The aim was to find the thickness of a film with (100) faces at which the mean nearest-neighbour distance of Sc3Ga2N5 (C2/m) reached 2.0420 Å, within 0.0030 Å. Calculations with SevenNet-0 in SevenNet were used to answer this. The set of settings at which runs could be made was restricted to 3.5, 7, 10.4 and 13.9 Å.

The search began at 10.4 Å, which gave 2.0973 Å. As the value exceeded the target and one run could not show the direction, a second run was made at 7 Å. It returned 2.0620 Å. The direction was right but the distance too short, so 3.5 Å was tried next and gave 2.0420 Å. With the result within the tolerance around the target of 2.0420 Å, the search was complete after three runs.